**Pressure required for a target volume per atom in YB12 (Fm-3m)**

At which pressure does the volume per atom of YB12 (Fm-3m) reach 8.01 Å³, within 0.01 Å³? This is answered with PBEsol calculations in the unnamed code. Runs are available only at -2, -1, 0, 0.3, 0.7, 1.5, 3, 5, 7.5 and 10 GPa.

First run, at 0 GPa: 7.98 Å³. Pressure lowers the volume per atom. With the value too low, the next run uses -1 GPa and gives 8.01 Å³. The target is 8.01 Å³, and this result is within tolerance. The search ends after two runs.